Calculations with PET-OMat-S in UPET are carried out at several settings of pressure in order to determine where the change in volume per atom of Si5SnC6 (P3m1) reaches -0.826 %, within 0.100 %. Calculations are available only at the following settings: 1.5, 3, 4.5 and 6 GPa.

At 4.5 GPa, the starting point, the calculation returns -2.308 %. This is too low. Since a single run does not show in which direction to move, a second run is made at 3 GPa, giving -1.571 %. The straight line through the two latest results crosses the target at about 1.5 GPa. Accordingly, the next run is made at 1.5 GPa, the closest available setting. It gives -0.802 %. This result is within the tolerance, and the search ends after three runs.